## Looking through crystals of the WC type for a crystal with a given maximum zone-centre phonon frequency without LO shift

Which of 10 crystals of the WC type has a maximum zone-centre phonon frequency without LO shift of 235.05 cm⁻¹, within 20.00 cm⁻¹? We calculate the maximum zone-centre phonon frequency without LO shift one candidate at a time with PBEsol in VASP.

From earlier calculations we already know the bulk modulus of each candidate:

```json
[
  {"candidate": "HfS", "bulk modulus (GPa)": 168.36},
  {"candidate": "NbN", "bulk modulus (GPa)": 338.74},
  {"candidate": "AuPt", "bulk modulus (GPa)": 225.15},
  {"candidate": "NbAs", "bulk modulus (GPa)": 174.56},
  {"candidate": "MoC", "bulk modulus (GPa)": 373.14},
  {"candidate": "CuAg", "bulk modulus (GPa)": 135.04},
  {"candidate": "NbP", "bulk modulus (GPa)": 199.46},
  {"candidate": "WGe", "bulk modulus (GPa)": 215.25},
  {"candidate": "SrLa", "bulk modulus (GPa)": 20.87},
  {"candidate": "CoAg", "bulk modulus (GPa)": 156.59}
]
```

We let earlier results for crystals of the WC type guide the choice. In those, the ones with a higher bulk modulus mostly have a higher maximum zone-centre phonon frequency without LO shift.

Our first calculation is for NbP, and it gives a maximum zone-centre phonon frequency without LO shift of 367.96 cm⁻¹. With the result above the target, the next choice is CoAg, which has a lower bulk modulus of 156.59 GPa. Its result is 228.60 cm⁻¹. That matches the target of 235.05 cm⁻¹, so this is the crystal we were looking for, found after two runs.